Finding the biaxial strain in the (001) plane that gives Si2GeSnO8 (P1) the strain normal to the plane we want

Suppose we want the strain normal to the plane of Si2GeSnO8 (P1) to be 1.14 %, give or take 0.10 %. What biaxial strain in the (001) plane is needed? Calculations with PET-OMat-S, using UPET, will tell us. Only the following settings are available for the runs: -3, -1.5, +1.5 and +3 %.

The first run, at +3 %, gives -1.33 %.
With the value currently too low, we can use the fact that a crystal that is stretched in a plane usually gets thinner across it. This points us to +1.5 %, which gives -0.66 %.
A linear estimate from the last two runs points to about -2.5 %. The nearest setting we can use is -3 %, and it gives 1.10 %.
That meets the target: at -3 % the value is 1.10 %.